# Searching point defects in crystals that contain arsenic for a wanted value of change in volume per atom

Using MACE-MPA-0 in MACE 0.3.16, we calculated the change in volume per atom of one candidate at a time, looking among 11 point defects in crystals that contain arsenic for a value of 1.847 % within 0.200 %. The table below lists the distance to the site's neighbours of each candidate, taken from earlier calculations.

| candidate | crystal structure | defect | mean distance to neighbours (Å) |
|---|---|---|---|
| Al5GaAs6 | Cm | Ge-doped, cell of 36 atoms | 2.493 |
| AlInBiAs | P3m1 | Ga-doped, cell of 36 atoms | 2.702 |
| Ga2SbAs | P-4m2 | 12.5% Sn, +2.4% biaxial strain in the (001) plane | 2.638 |
| Ga2InAs3 | R3 | Si-doped, cell of 24 atoms | 2.415 |
| Ga3In4As7 | R3m | Cd-doped, cell of 42 atoms | 2.693 |
| RuAs2 | Pnnm | Rh-doped, cell of 24 atoms | 2.489 |
| Mn2As | P4/nmm | Bi-doped, cell of 24 atoms | 2.764 |
| InAs | zinc blende | P-doped, cell of 32 atoms | 2.599 |
| In6As5P | P3m1 | C-doped, cell of 48 atoms | 2.292 |
| Ga3Sb2As | Pm | Sn-doped, cell of 24 atoms | 2.804 |
| Mg2BiAsO6 | Cmcm | Cl-doped, cell of 40 atoms | 2.628 |

The choice was guided by earlier results for point defects in crystals that contain arsenic: among them, a larger distance to the site's neighbours mostly came with a larger change in volume per atom. The search started with C-doped In6As5P. Its change in volume per atom was -2.087 %. The value lay below the target, so the search moved to a larger distance to the site's neighbours. For P-doped InAs, with 2.599 Å, the calculation gave -0.766 %. The last value fell short of the target, so Sn-doped Ga3Sb2As, with its larger distance to the site's neighbours of 2.804 Å, was calculated next, giving 1.778 %. The result was within the tolerance of the target, which identified this crystal as the one sought.